## Choosing the pressure at which ScInO3 (R3c) attains a required density

This section looks for the pressure at which the density of ScInO3 (R3c) comes to 5.690 g/cm³ (to within 0.030 g/cm³). The calculations use CHGNet 0.3.0 in the chgnet package. Only the settings 0, 5, 10, 15 and 20 GPa are available for calculation.

We begin at 0 GPa, which gives 5.480 g/cm³. As things stand the result is too low. We know that pressure raises the density, and this points towards 5 GPa. That setting gives 5.672 g/cm³. With 5.672 g/cm³ at 5 GPa, the result is close enough to 5.690 g/cm³, and the search ends after two runs.